# Setting the strain along [110] under uniaxial stress to hit a target band gap for BP (zinc blende)

The question was which strain along [110] under uniaxial stress brings the band gap of BP (zinc blende) to 1.68 eV, give or take 0.02 eV. I answered it with G0W0@PBEsol runs in VASP. The structures were relaxed first, with PBE. These calculations used them as they were. The calculations can only be done at -3, -2, -1 and 0 %, so those are the values to pick from.

I started at -1 %. That gave 1.81 eV. That is too high. One run doesn't tell which way to go, so I ran a second one at -3 %. It gave 1.56 eV. A linear estimate from the last two runs puts the target near -2.0 %. I used -2 %, the closest setting available. The result was 1.69 eV. This lies within the tolerance of the target. The search took three runs.